This section searches 12 single layers that contain selenium for one with an effective hole mass of 0.44 mₑ, within 0.03 mₑ, calculating one candidate at a time with PBE+D3(BJ) in VASP. Known values of minimum direct gap, from earlier calculations, are collected in the table below for all candidates.

```
candidate     minimum direct gap (eV)
Bi3SbTe5Se                       1.15
HgSnSe2                          1.39
Bi2Sb4Te3Se6                     1.12
GaIn5Se5S                        1.79
SnSe2                            1.11
Mo2SeS3                          1.71
ZrHf3Se8                         0.46
ZrSe2                            1.10
GeSn2Se4S2                       0.38
WSe2                             1.67
Al2TeSe                          1.92
InBiTe2Se                        0.82
```

Since earlier results for single layers that contain selenium show a larger effective hole mass mostly where the minimum direct gap is larger, the candidates are chosen with this in mind.

The search begins with InBiTe2Se, which gives 0.24 mₑ.

The next candidate, ZrSe2, has a larger minimum direct gap (1.10 eV), as the last result was too low. It gives 0.17 mₑ.

For ZrSe2, the value moved the wrong way despite the minimum direct gap, which shows that the minimum direct gap does not decide everything. The search continues from here. Since the result is too low, the next candidate has a larger minimum direct gap. HgSnSe2, with 1.39 eV, gives 0.85 mₑ.

Linear estimate from the last two results: a minimum direct gap of about 1.22 eV. Nearest among those left is Bi3SbTe5Se with 1.15 eV. Its result is 0.44 mₑ.

That is close enough to 0.44 mₑ, so the search stops after four runs.